At what pressure does the lattice parameter c of Hf2Pb2N3F3 (Pmmm) reach 8.504 Å within 0.010 Å? Runs with PBE in SIESTA settle this. Calculations are available only at 0, 4, 8, 12 and 16 GPa, so the answer must be chosen from these settings.

The search begins at 16 GPa with a value of 8.450 Å.

It is known that pressure usually shortens the lattice parameters. The present value is too low, so the search moves to 12 GPa and obtains 8.499 Å.

The result is within the tolerance, which ends the search after two runs.